Question: at which share of Al replaced by In does ScAl3O6 (R3) reach an elastic constant C11 of 415.0 GPa, to within 6.0 GPa? The answer comes from PBEsol calculations run in VASP. The available runs cover 0, 33.3, 66.7 and 100 %, and nothing in between or beyond.

At 100 %, the first result is 287.3 GPa. At the end of the range, the first run gave a value that is too low. That leaves settings on one side only. Next is 33.3 %, which gives 363.9 GPa. Still short of the target, though moving the right way. Going on to 0 % gives 411.6 GPa. This lands within the tolerance around the target of 415.0 GPa, so no further runs are needed.